For TiWN2 (R-3m), find the pressure that gives a density of 10.960 g/cm³, to within 0.010 g/cm³. You compute each setting with MACE-MPA-0 in MACE. Only the settings 0, 1.5, 3 and 6 GPa are available for runs.

Run one uses 0 GPa and returns 10.934 g/cm³.
So far the result is too low. We know that pressure raises the density. This tells us which side to search, and the next run uses 1.5 GPa, which gives 10.992 g/cm³.
No setting reaches the target of 10.960 g/cm³. The neighbouring settings 0 GPa and 1.5 GPa give results on either side of it, but neither lies within the tolerance. The closer one is 0 GPa, with 10.934 g/cm³. A straight line between the two results crosses the target at about 0.7 GPa.